Suppose a maximum zone-centre phonon frequency without LO shift of 829 cm⁻¹ is required, within 20 cm⁻¹. Which of 11 crystals of space group P4/mmm provides it? We calculate candidates one at a time, using the unnamed plane-wave code with r2SCAN.

For each candidate, the mean nearest-neighbour distance from earlier calculations is listed here.

| candidate | mean nearest-neighbour distance (Å) |
|---|---|
| Nb5V4W | 2.74 |
| TiAgIr2 | 2.74 |
| Ba3Hf2PbO9 | 2.27 |
| TaNbRu2 | 2.71 |
| HfTiPC | 2.36 |
| TiTa2Al | 2.81 |
| Nb3Al5 | 2.80 |
| HfTiAsC | 2.40 |
| K2TaSbO6 | 2.15 |
| Cu2PtW | 2.65 |
| InNi2Au | 2.69 |

To guide the choice, we use a trend from earlier results for crystals of space group P4/mmm: those with a larger mean nearest-neighbour distance mostly have a lower maximum zone-centre phonon frequency without LO shift. The first candidate is TaNbRu2, whose maximum zone-centre phonon frequency without LO shift comes out as 209 cm⁻¹. Too low, then. Next is K2TaSbO6, whose mean nearest-neighbour distance of 2.15 Å is smaller, and it yields 822 cm⁻¹. That result matches the target of 829 cm⁻¹, and the search stops after two runs.